## Finding a crystal with a chosen effective electron mass among crystals that contain gallium

Among 14 crystals that contain gallium, one with an effective electron mass of 0.04 mₑ (tolerance 0.01 mₑ) is sought. Each candidate is calculated separately, r2SCAN+rVV10 in VASP. All geometries come from a prior relaxation with PBE.

The candidates and their minimum direct gaps, as found in earlier calculations, are as follows.

| candidate | structure | minimum direct gap (eV) |
|---|---|---|
| Ga8As3P5 | Pm | 1.3 |
| Y2GaN3 | P3m1 | 1.2 |
| Al4Ga3As7 | R3m | 1.2 |
| AlGa2P2N | Imm2 | 0.7 |
| AlGa4As5 | R3m | 0.8 |
| LuAlGa2Se6 | R3 | 0.7 |
| YGaN2 | P-4m2 | 2.0 |
| AlGa3InAs5 | R3m | 0.4 |
| AlGa4N5 | R3m | 2.2 |
| AlGa3InN5 | R3m | 1.1 |
| AlGa4P5 | R3m | 2.1 |
| AlGaInP3 | P3m1 | 1.4 |
| AlGa3P4 | R3m | 2.0 |
| YGa2N3 | P-3m1 | 1.8 |

The choice of candidates follows a trend seen earlier for crystals that contain gallium. Those with a larger minimum direct gap mostly have a larger effective electron mass.

1. AlGa4N5 is calculated first and gives 0.19 mₑ.
2. Too high. Ga8As3P5, whose minimum direct gap is 1.3 eV, is smaller in minimum direct gap and gives 0.17 mₑ.
3. The result is too high. Moving to a smaller minimum direct gap, AlGa2P2N at 0.7 eV gives 0.14 mₑ.
4. Too high, so a crystal with a smaller minimum direct gap is next: AlGa3InAs5 (minimum direct gap 0.4 eV). It gives 0.04 mₑ.

That is within the tolerance around the target of 0.04 mₑ, so this crystal is the answer. The search took four runs.